At which pressure does the mean nearest-neighbour distance of GaBiTeSe2 (P3m1) come to 2.817 Å, within 0.001 Å? I settle this with rev-vdW-DF2 calculations in VASP 6.6.1. The protocol allows runs at 0, 0.5, 1 and 1.5 GPa and at no other settings.

I start at 0 GPa. The result is 2.832 Å. The result so far is too high. Since pressure usually brings the atoms closer together, I move to 1 GPa, which gives 2.822 Å. A straight line through the last two runs reaches the target at about 1.50 GPa. The nearest available setting is 1.5 GPa, which gives 2.817 Å. The result lies within the tolerance. I end the search after three runs.